The search determines the strain along [111] under uniaxial stress at which the band gap of BaTe (rock salt) reaches 2.484 eV to within 0.010 eV, using G0W0@PBE calculations in VASP. The crystal structures were relaxed beforehand with PBEsol. Results are available solely for -4.5, -3, -1.5 and 0 %.

Initially, at 0 %, the value is 2.545 eV. With the first run at the end of the range already too high, the remaining candidates lie on one side. Of these, -3 % comes next and gives 2.418 eV. A straight line through the last two runs reaches the target at about -1.4 %, and the nearest available setting, -1.5 %, gives 2.482 eV. The target of 2.484 eV is thus met within the tolerance.